### Tuning the volume per atom of Ta5NbSb2 (P-4m2) by biaxial strain in the (001) plane

At which biaxial strain in the (001) plane does the volume per atom of Ta5NbSb2 (P-4m2) reach 18.098 Å³, within 0.050 Å³? Calculations with r2SCAN in GPAW answer this. Calculations can be run at -2, -1, 0, +1 and +2 % only.

Starting at +2 % gives 18.893 Å³.

The value so far is too high. Since stretching a crystal usually gives it more volume, the next run uses +1 %, which gives 18.620 Å³.

A straight line through the last two runs reaches the target at about -0.9 %. The nearest available setting, -1 %, gives 18.093 Å³.

This is within the tolerance. The search is complete after three runs.